The question is: what biaxial strain in the (11-20) plane brings the band gap of AlGaIn2O6 (R3) to 1.827 eV, to within 0.020 eV? The calculations use LDA in GPAW. All structures had first been relaxed with PBEsol. The properties were then calculated with another method. Only the following settings can be used in a run: 0, +1, +2 and +3 %.

Starting at 0 %, the calculation gives 2.051 eV. The result of the first run, made at the edge of the range of settings, was above the target. This leaves settings on one side only. Of these, +1 % is run next, with the result 1.943 eV. A linear estimate from the last two runs puts the target near +2.1 %. We use the closest available setting, +2 %. It gives 1.827 eV. This result is within the tolerance, and the search ends after three runs.